## Searching crystals that contain sulfur for a target transverse speed of sound

Calculations with PET-OMat-S in UPET, made for one candidate at a time, are to find which of 8 crystals that contain sulfur has a transverse speed of sound of 1.686 km/s, within 0.050 km/s. The table below lists the volume per atom of each candidate, taken from calculations made earlier.

```
candidate           volume per atom (Å³)
ZnAlPS (R3m)                        20.5
GaCdCuS3 (Cm)                       21.3
MgZn2HgS4 (P3m1)                    22.5
Cd3Hg3TeS5 (P3m1)                   28.1
Ga4Ag2As2Se3S (C2)                  24.6
Cd4Te3S (Pm-3m)                     27.0
AlInS3 (R3c)                        19.9
Mg6Te4SeS (Cm)                      24.2
```

The choice of candidates rests on earlier results for crystals that contain sulfur: in these, a larger volume per atom usually comes with a lower transverse speed of sound. The calculation for the first candidate, Mg6Te4SeS, yields 2.731 km/s. This is too high, so a crystal with a larger volume per atom comes next: Cd3Hg3TeS5, with a volume per atom of 28.1 Å³. It gives 1.594 km/s. A linear estimate from the last two results places the target near a volume per atom of 27.8 Å³. The closest remaining candidate is Cd4Te3S, at 27.0 Å³, which yields 1.864 km/s. Taken together, the results and the rule that guided the search place the wanted crystal at a volume per atom between 27.0 Å³ and 28.1 Å³. None of the candidates not yet computed falls in this interval, so the search ends without a match. The closest result is that of Cd3Hg3TeS5, at 1.594 km/s.